# Biaxial strain in the (0001) plane needed for a given effective hole mass in Hf3Ge3N8 (P-6)

The effective hole mass of Hf3Ge3N8 (P-6) is to be brought to 1.46 mₑ, within 0.01 mₑ, by varying the biaxial strain in the (0001) plane. Each run is a PBE calculation in VASP 6.6.1. Only the settings -3, -2, -1 and 0 % are available for runs.

The search starts at 0 %, which gives 1.33 mₑ. The value from the first run, taken at an end of the range, is too low. This leaves the settings on one side only, and −1 % comes next, giving 1.38 mₑ. A straight line through the last two runs reaches the target at about −2.6 %. The nearest available setting is −3 %, which gives 1.56 mₑ. By a straight line through the last two points, the target lies at about −1.9 %. −2 % is nearest and gives 1.46 mₑ. The result is close enough to 1.46 mₑ, and the search is complete after four runs.